On the choice of biaxial strain in the (001) plane for a specified density in TiMoTe4 (P2_1/m)

The question is at which biaxial strain in the (001) plane the density of TiMoTe4 (P2_1/m) reaches 7.38 g/cm³, within 0.02 g/cm³. It is answered by calculations with PBE+D3(BJ) in GPAW. At settings other than -3, -1.5, 0, +1.5 and +3 %, no runs could be done.

The first run, at 0 %, gives 7.27 g/cm³.

It is known that stretching a crystal usually lowers its density. With the current value too low, the search therefore moves to -1.5 %, where the result is 7.37 g/cm³.

The result 7.37 g/cm³ at -1.5 % lies within the tolerance. The search ends after two runs.